This workflow searches 8 crystals of space group P-6 that contain phosphorus for one whose net spin moment per atom equals 1.0 μB to within 0.1 μB, calculating candidates one after another with PBEsol in VASP. Earlier calculations already provide the mean nearest-neighbour distance for every candidate, and these values are collected in the following table.

```
candidate   mean nearest-neighbour distance (Å)
Hf2Co12P7                                  2.21
Mn3Co3AsP2                                 2.27
Mn3Ru3AsP2                                 2.42
Mn3Ni3AsP2                                 2.27
Mn3Pd3AsP2                                 2.43
Ti2Co12P7                                  2.19
Mn3Fe3SbP2                                 2.32
Ta2Co12P7                                  2.19
```

The choice is guided by earlier results for crystals of space group P-6 that contain phosphorus, where the net spin moment per atom is mostly larger when the mean nearest-neighbour distance is larger.

For Mn3Ru3AsP2, the first crystal calculated, the net spin moment per atom is 1.3 μB. Since the result lies above the target, a crystal with a smaller mean nearest-neighbour distance is taken next: Mn3Co3AsP2, at 2.27 Å, which gives 1.0 μB. This crystal is therefore the one the search was looking for, and the search ends after two runs.